### Which biaxial strain in the (0001) plane gives Ti3Pd3Si2Ge (P-62m) the right mean nearest-neighbour distance

The question here is at which biaxial strain in the (0001) plane the mean nearest-neighbour distance of Ti3Pd3Si2Ge (P-62m) reaches 2.495 Å, within 0.003 Å. We'll answer it with PBEsol calculations in SIESTA. The runs are limited to -3.6, -2.4, -1.2 and 0 %, with nothing in between.

Our first run is at 0 %, and it comes out at 2.510 Å. We know that stretching a crystal usually moves its atoms apart. With the current value too high, the sensible next step is -1.2 %, and that gives 2.494 Å. This is close enough to 2.495 Å, within the tolerance, so the search is done after two runs. For the record, interpolation between the runs puts exactly 2.495 Å at about -1.13 %.